The goal is to find, among 12 crystals that contain aluminium, one with a formation energy of −0.366 eV/atom ± 0.020 eV/atom. Each candidate is calculated with PET-MAD-S 1.6 in UPET 0.3.1. Known values of mean nearest-neighbour distance from earlier calculations are collected here for all candidates.

```
candidate            mean nearest-neighbour distance (Å)
LaSc4Al2N7 (I4mm)                                  2.069
AlIn3Sb3As (R3m)                                   2.639
Ti4AlSbC2 (P-6m2)                                  2.321
Al2GaIn2N5 (R3m)                                   1.950
SrAlGa (P-6m2)                                     2.848
AlIn5SbAs3P2 (Cm)                                  2.564
TiAl (P4/mmm)                                      2.805
Al2In2BN5 (R3m)                                    1.833
CaAl2 (cubic Laves)                                2.990
Al2Ga2P3N (Cm)                                     2.116
Sc2Nb2Al3 (P6/mmm)                                 2.725
Al5As2P3 (I-4m2)                                   2.401
```

Among crystals that contain aluminium, a larger mean nearest-neighbour distance has mostly gone with a higher formation energy in earlier results. The search uses this to pick candidates. We start with Al2GaIn2N5. Its formation energy comes out as −0.727 eV/atom. Below the target, so the search turns to a larger mean nearest-neighbour distance. Ti4AlSbC2, at 2.321 Å, yields −0.818 eV/atom. Ti4AlSbC2 goes against the rule of thumb: its result is further from the target, so other factors besides the mean nearest-neighbour distance matter. Since the value is too low, we choose TiAl, whose mean nearest-neighbour distance is larger at 2.805 Å. The result is −0.463 eV/atom. The last two results, on a straight line, reach the target at a mean nearest-neighbour distance of about 2.937 Å. We take CaAl2 (2.990 Å), the nearest remaining, and get −0.362 eV/atom. It is the crystal that was looked for, found after four runs.